# The share of Bi replaced by Sc at which Bi2SeO2 (I4/mmm) attains a specified lattice parameter b

This brief records a search for the share of Bi replaced by Sc that brings the lattice parameter b of Bi2SeO2 (I4/mmm) to 5.313 Å, to within 0.020 Å, using MACE-MPA-0 as implemented in MACE 0.3.16. The admissible settings are limited to 0, 25, 50, 75 and 100 %.

At 100 %, the initial calculation yields 5.107 Å. An extreme setting was used for the first run, and the resulting value fell short of the target. The remaining settings all lie on one side of it. Of these, 50 % came next and gave 5.359 Å. With the target bracketed by 50 % and 100 %, a setting in between, 75 %, is chosen. The result is 5.243 Å. Although the target of 5.313 Å lies between the results for the neighbouring settings 50 % and 75 %, neither is within the tolerance. The closest result belongs to 50 %, namely 5.359 Å. By linear interpolation, the target would be reached at approximately 60 %.